At which biaxial strain in its plane does WSe2 (single layer) have a mean nearest-neighbour distance of 2.5210 Å? A deviation of up to 0.0010 Å is accepted. The search uses GFN1-xTB calculations run in tblite. The set of accessible settings is limited to -1, 0, +1 and +2 %.

The search starts at 0 %. The result is 2.5235 Å.

Status: the value is too high. Known relation: stretching a crystal usually moves its atoms apart. Next setting: −1 %. Result: 2.5168 Å. Between −1 % and 0 % there is no further setting. Their results enclose the target of 2.5210 Å. Each result is outside the tolerance. The nearest is 0 %. It gives 2.5235 Å. The target would be reached at about −0.4 % on a straight line.